Setting the density of TaWMo (Fmm2) through the strain along [100] under uniaxial stress

Which strain along [100] under uniaxial stress brings the density of TaWMo (Fmm2) to 15.248 g/cm³? We accept anything within 0.020 g/cm³. To find out, we run PET-OMat-S in UPET. There are runs at -3, -1.5, 0, +1.5 and +3 %. Those are the only settings we can use.

First try: 0 %. That gives 15.328 g/cm³. Right now we are too high. From physics, stretching a crystal usually lowers its density. So the next run should use +3 %. That run gives 15.146 g/cm³.

From a straight line through the last two runs, the target sits at roughly +1.3 %. Running at +1.5 %, the closest option, gives 15.238 g/cm³. That is close enough to the target. The search took three runs.

All the runs are collected in the table that follows. The order is the order in which they were made.

| strain (%) | density (g/cm³) |
|---|---|
| 0 | 15.328 |
| 3 | 15.146 |
| 1.5 | 15.238 |